For BAs (zinc blende), the biaxial strain in the (001) plane giving a longitudinal speed of sound of 7.64 km/s, to within 0.01 km/s, was sought through a series of calculations with PBEsol in Quantum ESPRESSO. Calculations could be carried out only at 0, +0.75, +1.5 and +2.25 %.

A first calculation at 0 % yielded 7.71 km/s.

At the outermost setting, the first run had returned a value above the target. The search continued on the one remaining side with +1.5 %, which gave 7.57 km/s.

A straight line through the last two runs reached the target at about +0.75 %. The nearest available setting, +0.75 %, gave 7.64 km/s.

This met the tolerance, and the search stopped after three runs.